**The share of Ag replaced by Au required for a chosen volume per atom in La3Ag4Sn4 (Immm)**

We want the share of Ag replaced by Au at which La3Ag4Sn4 (Immm) has a volume per atom of 24.429 Å³, to within 0.010 Å³. The runs use PBEsol in SIESTA 5.4.2. The available settings are 0, 25, 50, 75 and 100 %. There are no runs at any other setting.

Starting point: 25 %, which gives 24.537 Å³. 50 % next, since the result is too high and a single run shows no direction. It gives 24.484 Å³. A linear estimate from the last two runs gives about 76 %. The closest available setting is 75 %, and it gives 24.422 Å³. That meets the target of 24.429 Å³ within the tolerance, which ends the search.